Target: a mean nearest-neighbour distance of 2.9972 Å, within 0.0020 Å, for Sn3Pb5Se8 (P2/m). Setting varied: biaxial strain in the (001) plane. Method: PBEsol in VASP. The accessible settings are limited to -2, -1, 0, +1 and +2 %.

The first run, at 0 %, gives 2.9885 Å.

It is known that stretching a crystal usually moves its atoms apart. The value so far is too low, so the search continues with +2 %, which yields 2.9965 Å.

The result lies close enough to 2.9972 Å, within the tolerance, and the search is complete.